Worked example: the strain along [001] under uniaxial stress at which SnO2 (rutile) reaches a given uniaxial stress

Here the strain along [001] under uniaxial stress is varied until the uniaxial stress of SnO2 (rutile) lies within 0.7 GPa of 6.7 GPa. Every run uses rigid-ion Morse and the program LAMMPS. Runs are available at -2, -1, +1 and +2 % only, so the answer must be sought among these settings.

A first calculation at -1 % yields -3.6 GPa.

It is known that more stretching needs more tensile stress. With the present result too low, that points us towards +2 %, and the calculation there gives 6.7 GPa. That result is close enough to the target of 6.7 GPa, and the search ends after two runs.